At which biaxial strain in the (110) plane would the mean nearest-neighbour distance of NaLaHf2O6 (I-42m) come to 2.161 Å, within 0.002 Å? We answered this with SevenNet-0 runs in SevenNet 0.13.0. The available runs covered -2, -1, 0, +1 and +2 % and no other settings.

The search began at 0 %, with a result of 2.176 Å. Because stretching a crystal usually moves its atoms apart, and the value so far was too high, we moved to −1 %. It gave 2.160 Å. The value was within the tolerance, which ended the search.